We look for a volume per atom of 7.25 Å³, within 1.00 Å³, among 13 crystals of space group P6/mmm. One crystal is calculated at a time. The method is PBE, and the program is VASP 6.6.1.

Each candidate has a known mean atomic mass. These values are listed here.

```json
[
  {"candidate": "TiCo2", "mean atomic mass (u)": 55},
  {"candidate": "TiSi5", "mean atomic mass (u)": 31},
  {"candidate": "Sr2Hf", "mean atomic mass (u)": 118},
  {"candidate": "CrB2", "mean atomic mass (u)": 25},
  {"candidate": "TiAl", "mean atomic mass (u)": 37},
  {"candidate": "Y2S", "mean atomic mass (u)": 70},
  {"candidate": "ScSiS4", "mean atomic mass (u)": 34},
  {"candidate": "RhB3", "mean atomic mass (u)": 34},
  {"candidate": "HfB4", "mean atomic mass (u)": 44},
  {"candidate": "NaW", "mean atomic mass (u)": 103},
  {"candidate": "BC5", "mean atomic mass (u)": 12},
  {"candidate": "In2WSe3", "mean atomic mass (u)": 108},
  {"candidate": "KPrI4", "mean atomic mass (u)": 115}
]
```

Among crystals of space group P6/mmm, a higher mean atomic mass usually goes with a larger volume per atom. The search uses this to pick the next candidate.

1. The first crystal tried is TiSi5, with a volume per atom of 14.51 Å³.
2. The result is above the target. The next candidate should have a lower mean atomic mass. That is BC5, at 12 u, which gives 8.00 Å³.

This crystal is the one that was searched for.